## Biaxial strain in the (001) plane needed for a given density in NiSi (Pnma)

This entry records a search for the biaxial strain in the (001) plane at which NiSi (Pnma) attains a density of 5.92 g/cm³ to within 0.01 g/cm³, using r2SCAN in the unnamed code. Calculations for this entry are available only at -1, 0, +1 and +2 %.

Starting at 0 %, the calculation gives 6.05 g/cm³.

Given that stretching a crystal usually lowers its density, a result that is too high calls for a move toward +1 %. The run there gives 5.98 g/cm³.

A straight line through the last two runs reaches the target at about +1.9 %. The nearest available setting is +2 %, which gives 5.92 g/cm³.

With this the result falls inside the tolerance, so no further runs are needed.

Below, the same runs are set out one per row, following the order in which they were made.

| strain (%) | density (g/cm³) |
|---|---|
| 0 | 6.05 |
| 1 | 5.98 |
| 2 | 5.92 |